Finding the thickness of a film with (100) faces that gives TaReSi4 (C2/m) the mean nearest-neighbour distance we want

The question was at which thickness of a film with (100) faces the mean nearest-neighbour distance of TaReSi4 (C2/m) reaches 2.5685 Å, within 0.0020 Å. I answered it with PET-MAD-S 1.6 calculations in UPET. For the setting itself, the options are limited to 4, 7.9, 11.9 and 15.8 Å.

The run at 7.9 Å came first, with 2.5436 Å. Too low, but with only one run I couldn't tell which way to move. A second run at 4 Å gave 2.5299 Å.

The step moved away from the target, so the next run was at 11.9 Å, on the other side, giving 2.5570 Å. Right direction, not far enough. Going on to 15.8 Å gave 2.5674 Å. This lands close enough to the target of 2.5685 Å, and the search ended after four runs.